### Which of the point defects in crystals that contain aluminium has the wanted substitution energy

Question: which of 10 point defects in crystals that contain aluminium has a substitution energy of 5.633 eV, within 0.200 eV? The substitution energy is calculated with PBEsol in VASP 6.6.1, one candidate at a time.

The change in volume per atom of every candidate is known from earlier calculations and listed below.

```
candidate   crystal structure                      defect  change in volume (%)
Ti4AlGaC2               P-6m2   B-doped, cell of 32 atoms                  0.90
MgAl2O4                   R3m  Si-doped, cell of 28 atoms                  2.29
MgZnAl4O8               F-43m  Ge-doped, cell of 28 atoms                  2.82
AlB3Sb2P2                Cmm2  Se-doped, cell of 32 atoms                  2.10
Al5Cu                    Cmmm  Li-doped, cell of 36 atoms                  0.87
Al3NiPtRh                Amm2  Au-doped, cell of 24 atoms                  2.50
Al3AsP2                  Imm2  Sn-doped, cell of 30 atoms                  1.10
Cr2AlC               P6_3/mmc  In-doped, cell of 32 atoms                  1.63
Ba2AlSbO6               Fm-3m  Cd-doped, cell of 40 atoms                  4.86
Li3AlGa2O6               C2/m  Ni-doped, cell of 48 atoms                  1.39
```

Since a larger change in volume per atom has mostly meant a higher substitution energy for point defects in crystals that contain aluminium in earlier results, the next candidate is picked by its change in volume per atom.

First up is Ni-doped Li3AlGa2O6, at 4.822 eV.

To go up, the next choice is Se-doped AlB3Sb2P2, whose change in volume per atom of 2.10 % is larger. It gives 0.895 eV.

Against the rule of thumb, Se-doped AlB3Sb2P2 lands further from the target. The change in volume per atom alone does not decide the result, and the search continues. Since the result falls short of the target, the next candidate is chosen with a larger change in volume per atom. This is Cd-doped Ba2AlSbO6, with a change in volume per atom of 4.86 %, and its calculation yields 6.774 eV.

To come down, the next choice is Ge-doped MgZnAl4O8, whose change in volume per atom of 2.82 % is smaller. It gives 5.697 eV.

This crystal is the one the search was looking for.